# Crystals of space group R3m that contain selenium: picking a crystal by its effective electron mass

Which of 11 crystals of space group R3m that contain selenium has an effective electron mass of 0.132 mₑ, within 0.010 mₑ? You calculate the effective electron mass for one candidate at a time with PBE in Quantum ESPRESSO.

For each candidate we already know the minimum direct gap from previous calculations, as the table shows.

```
candidate    minimum direct gap (eV)
Mg2Hg3SeS4                      0.32
Be2Cd2Te3Se                     0.81
NaSbSeS                         1.14
Tl3AsSe3                        0.85
Mg2Cd3SeS4                      1.55
Pb2SeS                          1.22
Zn7Se5S2                        1.18
Mg3ZnTe3Se                      1.69
Cd5Se4S                         0.51
Mg2Zn3SeS4                      1.76
Be3CdSe3S                       2.59
```

The choice follows a trend from earlier results for crystals of space group R3m that contain selenium. Where the minimum direct gap is larger, the effective electron mass is mostly larger as well.

Mg2Hg3SeS4 comes first, with an effective electron mass of 0.057 mₑ.

To raise the value, you take Be2Cd2Te3Se, with a larger minimum direct gap (0.81 eV), and obtain 0.125 mₑ.

That matches the target of 0.132 mₑ, and the search ends after two runs.